# Which of the crystals of space group R3m that contain oxygen has the longitudinal speed of sound I want?

The task: find among 12 crystals of space group R3m that contain oxygen one whose longitudinal speed of sound is 6.734 km/s, within 0.100 km/s. I worked through the candidates one at a time with MACE-MPA-0 in MACE.

The table below lists the volume per atom for every candidate, taken from earlier calculations.

| candidate | volume per atom (Å³) |
|---|---|
| CaZnO2 | 15.21 |
| CaHfO2 | 16.79 |
| SrTiO2 | 16.75 |
| SrHfO2 | 17.95 |
| SrZrO2 | 18.12 |
| TiSbO3 | 13.85 |
| InAsO3 | 16.10 |
| Li2Ta3MnO8 | 11.98 |
| MgZn4O5 | 12.38 |
| ZrHf2NbO8 | 10.94 |
| ZrHf2SnO8 | 11.10 |
| TiGe2SnO6 | 13.44 |

Earlier results offer a useful hint for crystals of space group R3m that contain oxygen. Those with a larger volume per atom mostly have a lower longitudinal speed of sound, so I chose with that in mind.

The search opens with CaHfO2, whose longitudinal speed of sound turns out to be 3.921 km/s. Since the value is too low, I chose ZrHf2NbO8, with a volume per atom of 10.94 Å³, which is smaller. The result is 6.754 km/s. That meets the target of 6.734 km/s, so this crystal is the one.